At what biaxial strain in the (001) plane does the minimum direct gap of Si3Ge3N8 (Imm2) reach 2.195 eV, within 0.020 eV? We answer this with LDA calculations in the unnamed code. Runs are limited to -1.5, 0, +1.5 and +3 %, and no intermediate settings are available.

At 0 %, the starting point, the result is 2.143 eV. The value falls short of the target. Since one run alone does not indicate the direction, we try +1.5 % next and obtain 2.107 eV. A straight line through the last two runs reaches the target at about -2.2 %. The nearest available setting is -1.5 %, which gives 2.184 eV. The target value is thus reached within the tolerance, and the search ends at this point.